### Finding the biaxial strain in the (001) plane that gives ZnCd2SeS2 (I-4m2) a chosen strain normal to the plane

The task is to find the biaxial strain in the (001) plane at which ZnCd2SeS2 (I-4m2) has a strain normal to the plane of -1.4 %, to within 0.1 %. The calculations use WC in GPAW 26.7.0. Only the following settings are available for runs: -1, -0.5, +0.5 and +1 %.

The first run, at +0.5 %, gives -0.7 %. Our current result is too high. We know that a crystal that is stretched in a plane usually gets thinner across it, and this tells us to move to +1 %. There the value is -1.4 %. That is within the tolerance, and the search is complete.